Using VASP 6.6.1 with LAK, we searched for the share of Si replaced by Sn that brought the band gap of Si3GeO8 (Pmmm) to 2.40 eV, within a tolerance of 0.10 eV. The calculations were carried out on structures relaxed with PBE. Only the settings 0, 33.3, 66.7 and 100 % were available for the calculations.

At 66.7 %, the initial run resulted in 2.07 eV.

As the value lay below the target and its dependence on the setting was not yet known, a second point at 100 % was calculated. It gave 1.35 eV.

The last step went in the wrong direction, so the next run was made on the other side, at 0 %. It gave 4.69 eV.

The results at 0 % and 66.7 % bracketed the target. A run at 33.3 %, within this interval, gave 2.79 eV.

No available setting met the target. The target of 2.40 eV lay between the results for 33.3 % and 66.7 %, which are neighbouring settings, but neither result fell within the tolerance. The closest was 66.7 %, with 2.07 eV. Linear interpolation between the two results placed the target at about 51 %.